In this exercise we look among 14 crystals of space group P3m1 for one with a density of 8.7 g/cm³, within 0.1 g/cm³. The density is calculated for one candidate at a time with r2SCAN+D3(BJ) in VASP.

The mean atomic mass of every candidate is known in advance and is given in the following table.

```
candidate	mean atomic mass (u)
AlGaInAs3	72.72
SnTeS	92.79
W4TeSe4S3	106.25
In4Te2SeS	103.19
Si4SnC5	29.11
NbMoSeS3	60.67
In4Se3S	91.03
ReMo3Se2S6	68.70
NbW3Se3S5	86.80
Ga4Te2SeS	80.64
HfSn2SeS5	72.80
AlGaSbAs	73.35
Al4Te2SeS	59.27
ReMo3Se3S5	72.61
```

For crystals of space group P3m1, earlier results suggest that a higher mean atomic mass mostly goes with a higher density. This trend helps us decide which candidate to try next. The first candidate is Al4Te2SeS, and the calculation gives 3.6 g/cm³. Because the value is below the target, we look for a higher mean atomic mass and take In4Te2SeS (103.19 u). Its result is 5.4 g/cm³. The result lies below the target. Following the rule of thumb, we pick a crystal whose mean atomic mass is higher, namely W4TeSe4S3 (106.25 u), and obtain 8.8 g/cm³. This is the crystal we wanted, found after three runs.